Crystals of two elements: identification of a crystal with a specified minimum direct gap

Among 8 crystals of two elements, a crystal with a minimum direct gap of 2.85 eV, within 0.07 eV, was sought. The minimum direct gap was calculated for one candidate at a time with RS-DDH in VASP. Atomic positions and cell parameters were taken from earlier relaxations with r2SCAN+D3(BJ).

Known values of the mean atomic mass for the candidates are as follows.

| candidate | mean atomic mass (u) |
|---|---|
| Bi2Te3 (R-3m) | 160 |
| AlSe (P6_3mc) | 53 |
| SnS2 (CdI2 type) | 61 |
| GaSe (P6_3mc) | 74 |
| ZrS2 (R-3m) | 52 |
| InSe (P6_3mc) | 97 |
| SnO (Pmn2_1) | 67 |
| InSe (P-6m2) | 97 |

The choice of candidates relied on earlier results for crystals of two elements, in which the minimum direct gap is mostly smaller where the mean atomic mass is higher. The calculation for AlSe, taken first, yields 3.15 eV. To lower the result, a candidate with a higher mean atomic mass was selected: SnS2, with 61 u. It gives 2.78 eV. This crystal is the one sought, and the search ends after two runs.